**Target minimum optical phonon frequency among crystals of two elements**

The aim is to find which of 13 crystals of two elements has a minimum optical phonon frequency of 46.04 cm⁻¹, within 6.00 cm⁻¹. The minimum optical phonon frequency is calculated with r2SCAN in the unnamed code, one candidate at a time.

Earlier calculations give the volume per atom of each candidate, listed below.

\begin{tabular}{lrr}
\hline
candidate & structure & volume per atom (Å³) \\
\hline
NbCu2 & Immm & 13.70 \\
Th2Ga & I4/mcm & 27.72 \\
VPt & Pmma & 14.02 \\
Ta2Mo3 & R-3m & 16.48 \\
LaSi & Cmcm & 25.89 \\
ZrO2 & C2/m & 14.85 \\
Rh2O3 & R-3c & 10.58 \\
HgF2 & fluorite & 14.22 \\
TiPt3 & Cu3Au type & 15.07 \\
IrSb3 & Im-3 & 25.36 \\
YSn3 & Cu3Au type & 25.89 \\
HfO2 & Pca2\_1 & 11.13 \\
InCd & WC type & 24.38 \\
\hline
\end{tabular}

In crystals of two elements, earlier results link a larger volume per atom mostly to a lower minimum optical phonon frequency. This trend guides which candidate comes next.

The minimum optical phonon frequency of TiPt3, the first candidate, comes out as 100.18 cm⁻¹. The result is too high. Next is IrSb3, whose volume per atom is larger (25.36 Å³), giving 85.47 cm⁻¹. The value is above the target. A candidate with a larger volume per atom, Th2Ga at 27.72 Å³, gives 47.28 cm⁻¹. The result meets the target of 46.04 cm⁻¹ within tolerance, and the search ends with this crystal after three runs.